Goal: find which of 13 crystals that contain zirconium has a minimum direct gap of 1.81 eV, within 0.10 eV. Candidates are calculated one at a time with r2SCAN+rVV10 in VASP. Earlier calculations give the following volume per atom for the candidates:

| candidate | structure | volume per atom (Å³) |
|---|---|---|
| ZrO2 | P4_2/nmc | 11.2 |
| Zr3HfSe8 | P-4m2 | 23.8 |
| Zr2TiPb3O9 | Cmmm | 13.6 |
| ZrO2 | P2_1/c | 11.7 |
| ZrGeO3 | I4/m | 15.4 |
| ZrSnS4 | P-3m1 | 22.9 |
| ZrHfSe2S2 | Pm | 24.0 |
| ZrHfS4 | P-3m1 | 22.5 |
| Ba2ZrTiO6 | P4mm | 13.8 |
| MgZrN2 | R-3m | 11.4 |
| ZrO2 | Pnma | 21.2 |
| ZrTiO4 | I-4m2 | 12.8 |
| ZrSnO4 | Cmmm | 12.5 |

Earlier results show that for crystals that contain zirconium the volume per atom and the minimum direct gap mostly move in opposite directions: a larger volume per atom, a smaller minimum direct gap. The choice follows this rule.

1. The first candidate is Ba2ZrTiO6, with a minimum direct gap of 2.90 eV.
2. Too high. We move to a larger volume per atom and take ZrO2 (Pnma) (21.2 Å³), which gives 4.86 eV.
3. ZrO2 (Pnma) goes against the expected trend and lands further from the target, so more than volume per atom matters here. The search continues. Since the value is too high, we pick ZrHfSe2S2, whose volume per atom is larger at 24.0 Å³. The result is 1.08 eV.
4. A linear estimate from the last two results places the target near a volume per atom of 23.5 Å³. The closest remaining candidate is Zr3HfSe8, at 23.8 Å³, which gives 0.68 eV.
5. The result for Zr3HfSe8 runs against the rule of thumb, showing that volume per atom is not the only factor. We continue. Since the value is too low, we pick ZrHfS4, whose volume per atom is smaller at 22.5 Å³. The result is 1.83 eV.

The target of 1.81 eV is met, and the search ends with this crystal.